Locating the biaxial strain in the (100) plane that yields the required band gap in Ga3InSe4 (Cm)

At which biaxial strain in the (100) plane does the band gap of Ga3InSe4 (Cm) come to 1.57 eV, within 0.05 eV? Calculations with GLLB-SC, run in GPAW, are used to find out. Before these calculations, the structures had been relaxed using r2SCAN+D3(BJ). Runs can be carried out at -1.6, -0.8, 0, +0.8 and +1.6 %, and nowhere in between.

The search begins at 0 %, which gives 1.43 eV. Too low, but with only one point the direction is unclear. A second run at +0.8 % gives 1.19 eV. A straight line through the last two runs reaches the target at about −0.47 %. The nearest available setting is −0.8 %, which gives 1.66 eV. The target of 1.57 eV falls between the results of two adjacent settings, −0.8 % and 0 %, and no available setting lies between these. Neither result is within the tolerance. The best available is −0.8 %, giving 1.66 eV, and a straight-line estimate places the target near −0.49 %.